The question was what biaxial strain in the (001) plane brings the density of Ti3VO8 (Cm) to 3.784 g/cm³, give or take 0.005 g/cm³. I searched for the answer with MACE-MPA-0+D3(BJ) in MACE. Of all the settings, only -3, -2, -1 and 0 % are open to me for runs.

I started at -1 % and got 3.749 g/cm³. The last result was too low, and since stretching a crystal usually lowers its density, -3 % was the sensible next setting. That run gave 3.816 g/cm³. A linear estimate from the two latest runs gives about -2.0 %. The nearest available setting is -2 %, and there the result was 3.784 g/cm³. Close enough to the target, so I stopped here.